### Looking through crystals of space group P3m1 for a target band gap

The goal here is to find, among 10 crystals of space group P3m1, a crystal with a band gap of 0.59 eV, within 0.06 eV. Each candidate is calculated separately with optB88-vdW+U in VASP 6.6.1. For every candidate, the mean atomic mass is already known. It is given in the following table.

| candidate | mean atomic mass (u) |
|---|---|
| Hg3TeS2 | 132.2 |
| Zn3HgSeS3 | 71.5 |
| Zn2Pb2Te2SeS | 113.9 |
| Zn2Hg2Te2SeS | 112.3 |
| Zn2Be2Te2SeS | 64.4 |
| MgZn3SeS3 | 49.4 |
| Cd3TeS2 | 88.2 |
| Zn3CdSeS3 | 60.5 |
| Zn2Cd2Te2SeS | 90.2 |
| Zn3TeS2 | 64.6 |

Earlier results for crystals of space group P3m1 show that those with a higher mean atomic mass mostly have a smaller band gap. We use this to guide the choice of the next candidate.

A first calculation for Hg3TeS2 gives 0.00 eV.

The value lies below the target. We therefore choose a crystal with a lower mean atomic mass, namely Zn2Hg2Te2SeS (112.3 u), which gives 0.00 eV.

Since the result is below the target, we look for a lower mean atomic mass. Zn2Cd2Te2SeS, at 90.2 u, gives 0.59 eV.

Since this is close enough to 0.59 eV, we have found the crystal and stop here after three runs.